I had 10 crystals of space group C2/m and wanted one with a band gap of 0.750 eV, give or take 0.080 eV. Using LDA in SIESTA, I calculated the band gap for one candidate after another. I started from earlier calculations, which provide the formation energy of every candidate, as listed below.

| candidate | formation energy (eV/atom) |
|---|---|
| MnCoPd2 | 0.15 |
| Ta6WGe7 | 0.04 |
| Hf2SiGeO8 | -3.15 |
| Pb4Te3Se | -0.44 |
| Li2P3 | -0.34 |
| AgBiO2 | -0.89 |
| B3AsN2 | -0.78 |
| ZrTaNbN3 | -1.86 |
| Sr2HfPbO6 | -3.06 |
| In2Ge2O7 | -1.84 |

Among crystals of space group C2/m, earlier results suggest that a higher formation energy mostly goes with a smaller band gap. That gave me a way to choose.

1. I started with MnCoPd2, which gives 0.000 eV.
2. The result is below the target, so I picked AgBiO2, whose formation energy is lower at -0.89 eV/atom. It gives 0.773 eV.

That value is what I was looking for, so the search ends with this crystal.